This workflow looks for the pressure that brings the volume per atom of TiAl (WC type) to 16.792 Å³, allowing a deviation of 0.070 Å³, and answers the question with MEAM calculations in LAMMPS. No runs can be made between the listed settings, which are 0, 4, 8 and 12 GPa.

The first run, at 12 GPa, gives 15.432 Å³. The latest result is too low. The next setting is taken from the side indicated by the fact that pressure lowers the volume per atom, so the search proceeds to 4 GPa, where the value is 16.252 Å³. A straight line through the last two runs reaches the target at about -1.3 GPa. The nearest available setting is 0 GPa, which gives 16.765 Å³. After three runs, the setting 0 GPa gives 16.765 Å³, close enough to 16.792 Å³ to end the search.